Using HSE06@PBE in GPAW, we determine at which biaxial strain in the (100) plane the band gap of Al3GaB2P6 (Cm) comes to 1.157 eV, within 0.010 eV. The crystal structures were relaxed beforehand with PBE, a different method from the one used for the values here. Keep in mind that runs exist only for -4.5, -3, -1.5 and 0 %, so the answer must be one of these settings.

We begin at 0 %, where the calculation gives 1.449 eV. The search began at one boundary of the settings, where the value proved too high. Moving to the only side left, it tries -1.5 % and finds 1.412 eV.

Since the last step helped but fell short, we move further, to -4.5 %, where the value is 1.155 eV. That result is close enough to the target of 1.157 eV, and no further runs are needed. An interpolation between the runs puts the exact value of 1.157 eV at about -4.48 %.